# Selection from crystals that contain nitrogen on the basis of band gap

We require a crystal, from 11 crystals that contain nitrogen, whose band gap is 3.79 eV (tolerance 0.10 eV). Each candidate is calculated in turn with VASP at the optB86b-vdW level. All structures were first relaxed at the PBE level. For guidance, the mean atomic mass of each candidate, already known, is tabulated below.

```json
[
  {"candidate": "GaIn4N5", "structure": "R3m", "mean atomic mass (u)": 60},
  {"candidate": "ScGaN2", "structure": "P4/mmm", "mean atomic mass (u)": 36},
  {"candidate": "V8N5", "structure": "Cmmm", "mean atomic mass (u)": 37},
  {"candidate": "Si9Ge3N16", "structure": "P1", "mean atomic mass (u)": 25},
  {"candidate": "Sn3N4", "structure": "I-43d", "mean atomic mass (u)": 59},
  {"candidate": "Al4GaN5", "structure": "R3m", "mean atomic mass (u)": 25},
  {"candidate": "Sc4GaN5", "structure": "R3m", "mean atomic mass (u)": 32},
  {"candidate": "Hf5GeN8", "structure": "Pm", "mean atomic mass (u)": 77},
  {"candidate": "TaWCN", "structure": "P3m1", "mean atomic mass (u)": 98},
  {"candidate": "ZrHfN2", "structure": "C2/m", "mean atomic mass (u)": 74},
  {"candidate": "InAlN2", "structure": "Pmc2_1", "mean atomic mass (u)": 42}
]
```

The selection draws on earlier results for crystals that contain nitrogen, in which a higher mean atomic mass has mostly been accompanied by a smaller band gap.

Starting with GaIn4N5, the band gap comes out at 0.00 eV. The value falls short of the target. We therefore moved to Si9Ge3N16, whose mean atomic mass is lower at 25 u, and obtained 3.77 eV. This crystal meets the requirement, and no further candidates need checking.